We look for the biaxial strain in the (10-10) plane at which the density of Hf4TaC5 (R-3m) reaches 13.410 g/cm³, within 0.040 g/cm³, using PBEsol in VASP. We can run at -1, 0, +1 and +2 % only.

We start at -1 % and obtain 13.495 g/cm³. The value so far is too high. Since stretching a crystal usually lowers its density, the next run uses 0 %, which gives 13.295 g/cm³. Since 13.410 g/cm³ falls between the results for the neighbouring settings -1 % and 0 %, and neither is within the tolerance, the search stops here. The nearer result is that of -1 %, 13.495 g/cm³. A straight line between the two reaches the target at roughly -0.6 %.